Exercise: which of 11 crystals that contain zirconium has a density of states near the Fermi level of 0.340 states/eV per atom, within 0.020 states/eV per atom? The density of states near the Fermi level is calculated with r2SCAN in GPAW, one candidate at a time. Below, mean nearest-neighbour distance for each candidate, taken from earlier calculations.

| candidate | structure | mean nearest-neighbour distance (Å) |
|---|---|---|
| ZrTa2C3 | P-3m1 | 2.252 |
| ZrHfMo2N4 | Pmm2 | 2.212 |
| ZrPbPI | R3m | 2.802 |
| ZrInCu2 | Heusler | 2.765 |
| ZrWC | P3m1 | 2.192 |
| Zr6In2Ni | P-62m | 2.841 |
| K2ZrWO6 | P4/mmm | 2.125 |
| Zr6FeTeS | P-6 | 2.699 |
| ZrTiN2 | P4/mmm | 2.212 |
| ZrWSi2 | Pmmm | 2.632 |
| ZrTaInC | P-6m2 | 2.442 |

Earlier results for crystals that contain zirconium show that a larger mean nearest-neighbour distance mostly goes with a higher density of states near the Fermi level. This guides the choice.

1. Calculating ZrHfMo2N4 first yields a density of states near the Fermi level of 0.250 states/eV per atom.
2. The result is below the target, so we move to a larger mean nearest-neighbour distance and take ZrTa2C3, at 2.252 Å. Result: 0.269 states/eV per atom.
3. To bring the value up, we choose a larger mean nearest-neighbour distance. ZrWSi2 has 2.632 Å and gives 0.516 states/eV per atom.
4. A linear estimate places the target at about 2.361 Å in mean nearest-neighbour distance. Of the remaining crystals, ZrTaInC (2.442 Å) is nearest. Result: 0.345 states/eV per atom.

This crystal meets the tolerance and ends the search.